**Finding the biaxial strain in the (100) plane that gives HfPtSe4 (P2/m) a chosen in-plane stress**

The aim is to find the biaxial strain in the (100) plane giving HfPtSe4 (P2/m) an in-plane stress of 3.01 GPa, accurate to 0.30 GPa. Each run is a PET-OMat-S+D3(BJ) calculation in UPET. The set of possible runs is fixed: -3, -1.5, +1.5 and +3 %.

The first run, at +1.5 %, gives 1.60 GPa. As more stretching needs more tensile stress, and the result so far is too low, +3 % is tried next. It yields 3.05 GPa. The result lies within the tolerance, which ends the search after two runs. By interpolation between the runs, exactly 3.01 GPa would fall at about +2.96 %.